### Which thickness of a film with (10-10) faces gives LiCl (wurtzite) the electron affinity we want

What thickness of a film with (10-10) faces puts the electron affinity of LiCl (wurtzite) at 1.16 eV? Within 0.01 eV is good enough. We try settings one by one with r2SCAN in VASP. The structures weren't relaxed with the same method. That was done beforehand with PBE. Runs are possible at 3.4, 6.8, 10.2 and 13.6 Å. That's the full list.

At 6.8 Å, the result is 1.33 eV. That's our starting point. That's too high. One run doesn't tell us which way to go. So we try 13.6 Å next. It gives 1.37 eV. The value went the wrong way. So we switch sides and run 3.4 Å. That comes out at 1.16 eV. That is within the tolerance. We stop here.